Which strain along [110] under uniaxial stress gives Si2GeSn (P-4m2) a volume per atom of 24.83 Å³? The tolerance is 0.01 Å³. Runs with GFN1-xTB in tblite settle this. Only the settings -1.6, -0.8, 0, +0.8 and +1.6 % are available for runs.

Run one is at +0.8 %. It gives 25.00 Å³. It is known that stretching a crystal usually gives it more volume. The value reached so far is too high. The next run therefore uses -0.8 %. Its result is 24.89 Å³. The last two runs define a straight line. It meets the target at about -1.67 %. At -1.6 %, the nearest setting, the value is 24.83 Å³. This value counts as a match for the target of 24.83 Å³. The search ends here.